The aim is to find, among 14 crystals that contain manganese, one with a formation energy of -0.315 eV/atom (tolerance 0.040 eV/atom). Candidates are calculated one by one using PBEsol in SIESTA 5.4.2. For each candidate, the mean nearest-neighbour distance is already known from earlier calculations and is given here.

| candidate | structure | mean nearest-neighbour distance (Å) |
|---|---|---|
| MnAu | CsCl type | 2.7394 |
| Sr2MnAlO6 | P4/mmm | 2.0245 |
| MnNiPdPt | Pmmm | 2.6347 |
| Mn2SeS | P3m1 | 2.4416 |
| MnFe3 | P4/mmm | 2.4092 |
| MnMoS3 | P2_1/m | 2.2978 |
| CaMn2CdBi4 | Pmm2 | 2.9861 |
| MnAl6 | Cmcm | 2.4906 |
| MnZn5Te6 | P3m1 | 2.6610 |
| MnCuS2 | R-3m | 2.1924 |
| VMnAsP | P3m1 | 2.3605 |
| MnPdSb | I-4m2 | 2.6702 |
| MnCoPtRu | P4mm | 2.5422 |
| HfMn2 | P6_3/mmc | 2.5305 |

Earlier work on crystals that contain manganese suggests that their mean nearest-neighbour distances and formation energies mostly rise together, a larger mean nearest-neighbour distance going with a higher formation energy. That guided the selection here.

1. A first calculation for MnCoPtRu returns 0.031 eV/atom.
2. To bring the value down, a candidate with a smaller mean nearest-neighbour distance is needed. Mn2SeS, whose mean nearest-neighbour distance is 2.4416 Å, gives -0.303 eV/atom.

This crystal is therefore the one sought, and the search ends here.